Matching the minimum direct gap to a target across crystals of space group I-4m2

One of 12 crystals of space group I-4m2 is wanted whose minimum direct gap is 7.08 eV within 0.30 eV. The minimum direct gap comes from SCAN runs in VASP, one crystal per run. For every candidate, the mean nearest-neighbour distance is already available from previous calculations and is listed below.

```
candidate  mean nearest-neighbour distance (Å)
KGaF4                                     1.94
CsGaF4                                    1.99
Al2InP3                                   2.40
Si2SnC3                                   1.95
ZrGeO4                                    1.93
Si5Ge                                     2.36
Si3Ge5Sn2                                 2.47
CsAlF4                                    1.91
Al2BAsP2                                  2.23
KScF4                                     2.05
AlIn2N3                                   2.04
AlIn2As3                                  2.55
```

Earlier results for crystals of space group I-4m2 show that those with a larger mean nearest-neighbour distance mostly have a smaller minimum direct gap. This guides the choice of candidates.

The first candidate is Si2SnC3, with a minimum direct gap of 2.05 eV. Too low, so next comes a crystal with a smaller mean nearest-neighbour distance: CsAlF4, at 1.91 Å. It gives 7.61 eV. The linear estimate is a mean nearest-neighbour distance of about 1.91 Å. Of the remaining candidates, ZrGeO4 comes closest with 1.93 Å, and it gives 3.87 eV. After three runs, the search ends without a match. The results so far and the search rule place the wanted mean nearest-neighbour distance between 1.91 Å and 1.93 Å, but none of the untried candidates falls in that range. The closest result was that of CsAlF4, at 7.61 eV.